The aim is to find, among 10 crystals of space group C2/m that contain iridium, one with a mean nearest-neighbour distance of 2.563 Å, within 0.010 Å. Candidates are calculated one after the other with PBEsol in VASP.

The candidates and their known mean atomic masses:

| candidate | mean atomic mass (u) |
|---|---|
| Co5Ir | 81.1 |
| IrGe | 132.4 |
| NiIr7 | 175.5 |
| Na2IrO3 | 47.7 |
| Ta2Co3IrRu2 | 116.6 |
| Al3Ir | 68.3 |
| Co2NiIrSi8 | 49.5 |
| MnIr | 123.6 |
| Ir3RuSi8 | 75.2 |
| Cu3Ir | 95.7 |

Earlier results for crystals of space group C2/m that contain iridium show that those with a higher mean atomic mass mostly have a larger mean nearest-neighbour distance. This guides the choice of candidates.

1. First, Ta2Co3IrRu2 is calculated. Result: 2.635 Å.
2. The value is too high. The candidate Cu3Ir has a lower mean atomic mass, 95.7 u, and its result is 2.561 Å.

This matches 2.563 Å within the tolerance. The search ends here.